# A numerical search through crystals of space group P4mm that contain oxygen for a wanted density

The question is which of 12 crystals of space group P4mm that contain oxygen has a density of 5.9 g/cm³, within 0.1 g/cm³. I calculate the density for one candidate at a time with PBE in VASP.

The candidates and their known mean atomic masses:

```
candidate,mean atomic mass (u)
NaHf2BiO6,68.5
KLaTaInO6,57.0
HfTi2Pb3O9,69.3
BaCaZr2O6,45.6
WTeO6,50.9
CoAsO3,36.4
K2TaVO6,40.6
BaCaTi2O6,36.9
TiPbSO2,63.8
BaCaHf2O6,63.0
InNiO3,44.3
K3Nb2BiO9,43.7
```

Guide for the search: among crystals of space group P4mm that contain oxygen, earlier results show that a higher mean atomic mass mostly comes with a higher density.

1. My first calculation is for BaCaHf2O6. It gives 7.2 g/cm³.
2. Since the result exceeds the target, I choose WTeO6, with a lower mean atomic mass of 50.9 u. It yields 6.1 g/cm³.
3. The linear estimate points to a mean atomic mass of about 48.7 u. I take BaCaZr2O6, whose mean atomic mass of 45.6 u is nearest among the remaining ones, and get 5.1 g/cm³.

I stopped the search after three runs. The results and the search rule point to a mean atomic mass between 45.6 u and 50.9 u for a crystal with a value near 5.9 g/cm³, yet no candidate I have not yet computed lies in this interval. Of the crystals computed, WTeO6 came closest, with 6.1 g/cm³.